For ZrSi2 (Cmcm), the pressure is sought at which the volume per atom equals 14.8 Å³ to within 0.1 Å³. The runs are done with PBEsol in the unnamed plane-wave code. Runs are available only at -2, -1, 0, 0.9, 2.1, 4.5, 9, 15, 22.5 and 30 GPa.

At 0 GPa, the first result is 16.3 Å³. So far the value was too high. The next setting, 4.5 GPa, lies on the side indicated by the fact that pressure lowers the volume per atom. Its result was 15.8 Å³.

A straight line through the last two runs reaches the target at about 13.50 GPa. The nearest available setting, 15 GPa, gives 14.8 Å³. This meets the target of 14.8 Å³ within the tolerance, and the search stops after three runs.

The complete sequence of runs is given in the following table.

```
pressure (GPa)  volume per atom (Å³)
0                               16.3
4.5                             15.8
15                              14.8
```